The search covers 9 crystals of space group I-42d that contain selenium, looking for a lattice parameter a of 6.116 Å with a tolerance of 0.010 Å. Each candidate is calculated separately with PET-OMAD-S in UPET.

The search can draw on the mean atomic mass, which is known for every candidate:

```
candidate  mean atomic mass (u)
AlCuSe2                    62.1
CuBSe2                     58.1
TlCuSe2                   106.5
AlAuSe2                    95.5
CuAsSe2                    74.1
InCuSe2                    84.1
TlAgSe2                   117.5
GaCuSe2                    72.8
SiSe2                      62.0
```

Earlier results show a trend among crystals of space group I-42d that contain selenium: the mean atomic mass and the lattice parameter a mostly rise together, so a higher mean atomic mass points to a larger lattice parameter a. The candidates are chosen accordingly. The search opens with GaCuSe2, at 5.574 Å. Since the result falls short of the target, the next choice is TlAgSe2, whose mean atomic mass of 117.5 u is higher. It yields 6.109 Å. This is the crystal sought, and the search ends.